Calculations with PBE, performed in VASP 6.6.1, are used to find the biaxial strain in the (001) plane that brings the electronic permittivity of Mg3ZnO4 (Pm-3m) to 3.705 within 0.004. The set of settings for which runs are possible is limited to -1.6, -0.8, 0, +0.8 and +1.6 %.

The initial run is performed at 0 % and gives 3.725. As the value is too high and one run gives no indication of the direction to take, the calculation is repeated at -1.6 %, yielding 3.683.

The straight line through the two latest values crosses the target at roughly -0.76 %. Accordingly, -0.8 % is chosen as the nearest available setting, and 3.704 is obtained. The target value, 3.705, is thus reached within the tolerance, and the search was stopped.